Which of 11 crystals of three elements has an elastic constant C33 of 103 GPa, within 10 GPa? To answer this, the elastic constant C33 is calculated for one candidate at a time with MACE-MPA-0 in MACE. The table below gives the volume per atom of each candidate, taken from earlier calculations.

| candidate | structure | volume per atom (Å³) |
|---|---|---|
| Ga2In3N5 | R-3m | 11.677 |
| CoNi2Cu | R3m | 11.159 |
| Sc2TeO2 | I4/mmm | 16.325 |
| TiMoC | P3m1 | 12.315 |
| Cu2SnBi | P-6m2 | 20.613 |
| Nb3W2Mo | P3m1 | 16.945 |
| SrCd2P2 | P-3m1 | 24.350 |
| Hf3P2S3 | P-62m | 18.954 |
| Cu6PtRh | P-6m2 | 12.795 |
| TiTaSi2 | R-3m | 16.317 |
| TiPdSi | P-62m | 14.852 |

For crystals of three elements, previous results indicate that the volume per atom and the elastic constant C33 tend to move in opposite directions, a larger volume per atom mostly accompanying a lower elastic constant C33. The next candidate is chosen with this in mind.

1. First, TiMoC is calculated, giving an elastic constant C33 of 456 GPa.
2. The result is above the target, which points to a crystal with a larger volume per atom. Cu2SnBi, whose volume per atom is 20.613 Å³, gives 99 GPa.

The crystal sought has therefore been found, after two runs.